Goal: one of 14 crystals of four elements with an effective electron mass of 1.585 mₑ, within 0.050 mₑ. Candidates are calculated singly with r2SCAN in the unnamed code. Earlier calculations provide the band gap for all candidates, as follows.

| candidate | band gap (eV) |
|---|---|
| CaMgC2O6 (R-3) | 5.872 |
| Li6Si2SnF18 (P3) | 7.077 |
| SrZrAl2O6 (R32) | 3.993 |
| Zn2GaPN4 (I-4) | 2.867 |
| Cs2BiSbO4 (C2) | 2.664 |
| LiYRhSb (F-43m) | 0.864 |
| BaTi2PbO6 (Pmm2) | 2.355 |
| LiScRhSb (F-43m) | 1.000 |
| La2ScGaO6 (C2/m) | 4.553 |
| Pb4TeSO10 (Cm) | 2.113 |
| ZnBeTeSe (Ima2) | 2.017 |
| ScAlGa2O6 (C2/m) | 2.498 |
| ZnSnSbP (Cc) | 0.533 |
| ScAlIn2O6 (C2/m) | 2.205 |

I choose the next candidate using a trend seen earlier for crystals of four elements: where the band gap is larger, the effective electron mass is mostly larger as well. First I calculate BaTi2PbO6 and get 0.866 mₑ. Too low, so I move to a larger band gap and pick La2ScGaO6 (4.553 eV). The result is 1.018 mₑ. That is too low, so I take a crystal with a larger band gap next: Li6Si2SnF18, whose band gap is 7.077 eV. It gives 1.559 mₑ. This crystal meets the target, and I end the search.